We determine the biaxial strain in the (100) plane at which the density of Hg3TeS2 (C2) reaches 7.97 g/cm³ to within 0.02 g/cm³, using PBE+D3 calculations in CP2K. Runs are available exclusively at 0, +1.2, +2.4 and +3.6 %, and no intermediate settings were examined.

At 0 %, the first run returns 8.20 g/cm³.

The result to date is too high. It is established that stretching a crystal usually lowers its density, so the search continues with +2.4 %, for which a value of 7.98 g/cm³ is obtained.

As this matches 7.97 g/cm³ within the tolerance, the procedure is complete after two runs.